This search asks which of 14 crystals that contain lithium has a minimum direct gap of 4.8 eV, within 0.3 eV. We calculate the minimum direct gap with G0W0@PBE in VASP, one candidate at a time. We take the crystal structures from relaxations carried out with PBEsol. The table below lists the mean atomic mass of each candidate, which is already known.

| candidate | structure | mean atomic mass (u) |
|---|---|---|
| Li2ScRhO4 | P-3m1 | 28 |
| Li2ZrF6 | P-31m | 24 |
| Li2ZrMoO6 | R3 | 30 |
| Na3LiS4 | P-3m1 | 26 |
| LiGeBO4 | I-4 | 22 |
| Li2HfPbSe4 | Pmm2 | 89 |
| Na2LiAlH6 | Fm-3m | 9 |
| RbLiSe | P4/nmm | 57 |
| LiSbSe2 | R-3m | 72 |
| CaLi2SiO4 | I-42m | 18 |
| LiBr | zinc blende | 43 |
| CaLiN | Pnma | 20 |
| NaLi5As2 | P3m1 | 26 |
| BaLiBi | P6_3/mmc | 118 |

Among crystals that contain lithium, a higher mean atomic mass mostly goes with a smaller minimum direct gap, according to earlier results. The search uses this to pick candidates.

First, we calculate Li2ScRhO4 and obtain 2.4 eV. Too low, so we choose Na2LiAlH6, whose mean atomic mass is lower at 9 u. Its result is 5.0 eV. This crystal reaches the target of 4.8 eV within the tolerance, and the search stops.